A value of the thickness of a film with (110) faces is sought for which TiRu (CsCl type) has a density of states near the Fermi level of 0.757 states/eV per atom, within 0.004 states/eV per atom. The density of states near the Fermi level is calculated with PBEsol using SIESTA. The geometries used here had been relaxed with PBE. The available settings are restricted to 4.4, 6.5, 8.7 and 10.9 Å.

The search is begun at 4.4 Å, where 0.771 states/eV per atom is found.

The first run was made at an extreme of the available settings, and the value obtained was too high. Only the settings on one side therefore remain, and 6.5 Å is taken next. It gives 0.760 states/eV per atom. With this result inside the tolerance, the search is complete after two runs.